Among 11 crystals that contain tin, we are looking for one with a density of 4.58 g/cm³, within 0.20 g/cm³. We compute the density for one crystal after another, using PBEsol in the unnamed code.

The mean atomic mass is known for each crystal on the list:

```
candidate          structure  mean atomic mass (u)
ZnSnP2          chalcopyrite                    62
Cu2ZnSnSe4             I-42m                    78
Sn2O                   Pn-3m                    84
Mg3SnO                 Pm-3m                    42
SnO                   P4/nmm                    67
Cu3Sn                  Fm-3m                    77
SnO                rock salt                    67
MnSnF6                   R-3                    36
Mn3Sn               P6_3/mmc                    71
CaSnS3      cubic perovskite                    51
CoSn3                   Cmce                   104
```

To choose the next candidate, we lean on earlier results for crystals that contain tin, which show that those with a higher mean atomic mass mostly have a higher density.

The first candidate is MnSnF6, which gives 3.93 g/cm³. With the value below the target, Mg3SnO is tried next for its higher mean atomic mass of 42 u. The result is 4.20 g/cm³. A straight line through the last two results puts the target at a mean atomic mass of about 50 u. Of the crystals left, CaSnS3 comes closest with 51 u, and it gives 3.50 g/cm³. With CaSnS3 we actually got further from the target, which the rule of thumb didn't predict. Clearly the mean atomic mass doesn't decide everything. With the value below the target, ZnSnP2 is tried next for its higher mean atomic mass of 62 u. The result is 4.58 g/cm³. This is the crystal we were looking for, so the search ends here.